A worked search through crystals of two elements for a given longitudinal speed of sound

Here it is shown how one of 10 crystals of two elements can be found with a longitudinal speed of sound within 0.040 km/s of 5.343 km/s. Each calculation is made with PET-OMat-S in UPET 0.3.1 and covers a single candidate. For all candidates, the mean atomic mass is known in advance. It is given in the table below.

```json
[
  {"candidate": "Cu3W4 (Fmm2)", "mean atomic mass (u)": 132.29},
  {"candidate": "Mn4Pt5 (I4/mmm)", "mean atomic mass (u)": 132.79},
  {"candidate": "Nb7Ru (I4/mmm)", "mean atomic mass (u)": 93.93},
  {"candidate": "CoCu (Cm)", "mean atomic mass (u)": 61.24},
  {"candidate": "CdO (wurtzite)", "mean atomic mass (u)": 64.20},
  {"candidate": "NiPd (P-3m1)", "mean atomic mass (u)": 82.56},
  {"candidate": "Ni3Pd5 (Cmm2)", "mean atomic mass (u)": 88.52},
  {"candidate": "Co4Ag (C2)", "mean atomic mass (u)": 68.72},
  {"candidate": "ScPd3 (Cu3Au type)", "mean atomic mass (u)": 91.05},
  {"candidate": "MnCr5 (Cmmm)", "mean atomic mass (u)": 52.49}
]
```

For crystals of two elements, the mean atomic mass and the longitudinal speed of sound have mostly moved in opposite directions in earlier results: a higher mean atomic mass went with a lower longitudinal speed of sound. The next candidate is chosen on this basis.

The search is started with CdO. Its longitudinal speed of sound comes out as 4.410 km/s. A lower mean atomic mass should bring the value up, so MnCr5 is chosen, with 52.49 u. Its result is 6.618 km/s. From the last two results, a straight line suggests a mean atomic mass of about 59.25 u. The candidate closest to this is CoCu, with 61.24 u, and a value of 5.343 km/s is found. Since the result is close enough to the target, 5.343 km/s, this crystal is taken as the answer.